Question: which strain along [111] under uniaxial stress brings the c-axis product of resistivity and mean free path of LiAl (Fd-3m) to 25.20 ×10⁻¹⁶ Ω m², within 0.80 ×10⁻¹⁶ Ω m²? We use PW91 calculations in VASP to find out. You can run the calculation at -3, -1.5, +1.5 and +3 %, but at no other setting.

We start at -3 %. The result is 57.50 ×10⁻¹⁶ Ω m². The first run used the setting at one end of the range, and its value is too high. Only settings on one side are left. The next run uses +1.5 %. It gives 27.18 ×10⁻¹⁶ Ω m². The step helped, but not enough. The next run is further on, at +3 %. It gives 25.18 ×10⁻¹⁶ Ω m². That meets the target of 25.20 ×10⁻¹⁶ Ω m². No more runs are needed.